### Biaxial strain in the (0001) plane and the density of GaBP2 (P3m1)

For GaBP2 (P3m1), the question was at which biaxial strain in the (0001) plane its density would equal 3.74 g/cm³, within 0.01 g/cm³. It was answered with PBEsol calculations run in VASP 6.6.1. Only -0.5, 0, +0.5 and +1 % were available as settings for the runs.

The search began at 0 %, which gave 3.80 g/cm³. The last value was too high. The next setting, +1 %, was taken from the side indicated by the fact that stretching a crystal usually lowers its density, and the run gave 3.73 g/cm³. The result matched the target of 3.74 g/cm³ within the tolerance, and no further runs were made.